At which strain along [0001] under uniaxial stress does the volume per atom of TiFeO3 (R-3) come to 10.200 Å³, within 0.007 Å³? Calculations with PBEsol in Quantum ESPRESSO answer this. Only the settings -1, 0, +1 and +2 % can be run.

Starting at 0 %, the calculation gives 10.107 Å³.

The current value is too low. Since stretching a crystal usually gives it more volume, the next run uses +1 %. It gives 10.151 Å³.

A straight line through the last two runs reaches the target at about +2.1 %. The nearest available setting is +2 %, which gives 10.196 Å³.

Result accepted: 10.196 Å³ at +2 %. This meets the target after three runs.